We look for the biaxial strain in the (11-20) plane that brings the mean nearest-neighbour distance of GeSiC2 (R3m) to 1.8998 Å, allowing a tolerance of 0.0010 Å. The calculations use PET-OMAD-S in UPET. Since calculations could be done at -1, -0.5, 0, +0.5 and +1 % only, the question must be answered among these values.

The search opens with a run at 0 %, which gives 1.9065 Å. The value so far is too high. Since stretching a crystal usually moves its atoms apart, the next setting to try is -0.5 %, which gives 1.8991 Å. This is within the tolerance, so the search ends here. Interpolation between the calculated points puts the setting for exactly 1.8998 Å at about -0.453 %.